Calculations with WC in SIESTA are used to establish the pressure that gives TaNbV2Si4 (Pmmm) a lattice parameter b of 4.31 Å, to within 0.02 Å. The available settings are restricted to 0, 4, 8 and 16 GPa.

A first calculation is made at 0 GPa, with the result 4.46 Å. So far the value is too high. It is known that pressure usually shortens the lattice parameters, and the search is therefore moved to 4 GPa, where 4.41 Å results. The direction is correct, but a larger step is needed. At 8 GPa, a value of 4.36 Å is found. Since the target was approached but not reached, the search is continued to 16 GPa, where 4.28 Å is obtained. Although the target of 4.31 Å lies between the results for the adjacent settings 8 GPa and 16 GPa, both results are outside the tolerance, and the search is closed without a match. The closest value, 4.28 Å, is obtained at 16 GPa. Interpolating linearly between the two results gives about 13.0 GPa for the target.